# Search over biaxial strain in the (001) plane for the volume per atom of NiPd2PtSi4 (P4mm)

At which biaxial strain in the (001) plane does NiPd2PtSi4 (P4mm) reach a volume per atom of 13.10 Å³, within 0.03 Å³? Runs with PBEsol in VASP answer this. We can compute at -3.6, -2.4, -1.2 and 0 %, and at no setting in between.

First run at 0 % gives 13.46 Å³. As stretching a crystal usually gives it more volume, a value that is too high calls for a step toward -2.4 %. That run gives 13.08 Å³.

That meets the target of 13.10 Å³ within tolerance. Search closed after two runs. Interpolated setting for exactly 13.10 Å³: about -2.27 %.